### Screening crystals that contain phosphorus for a target effective hole mass

This search looks for an effective hole mass of 0.161 mₑ, within 0.010 mₑ, among 12 crystals that contain phosphorus. Each candidate is calculated in turn, using PBEsol in ABINIT.

Earlier calculations give the minimum direct gap of every candidate. The values are listed below.

```
candidate     structure  minimum direct gap (eV)
Ca3PF3            Pm-3m                      2.2
Ga5SbAs2P2         Imm2                      0.4
Ga3AsP2            P3m1                      1.2
Ca3PH3            Pm-3m                      2.7
Al2AsP           Pmn2_1                      1.5
AlP         zinc blende                      3.1
Al3As2P           I-4m2                      1.7
Al4AsP3           P-43m                      1.2
GaBP2               R3m                      1.2
Ca3PCl3           Pm-3m                      1.7
Ga2AsP             P3m1                      0.8
AlGaInP3             Cm                      1.6
```

In earlier results for crystals that contain phosphorus, the minimum direct gap and the effective hole mass mostly rise together. A larger minimum direct gap points to a larger effective hole mass. This guides the search.

First candidate: Al4AsP3. Result: 0.310 mₑ.

Too high. We pick a candidate with a smaller minimum direct gap, Ga2AsP (0.8 eV). The result is 0.162 mₑ.

This is the one that was looked for. The search stops after two runs.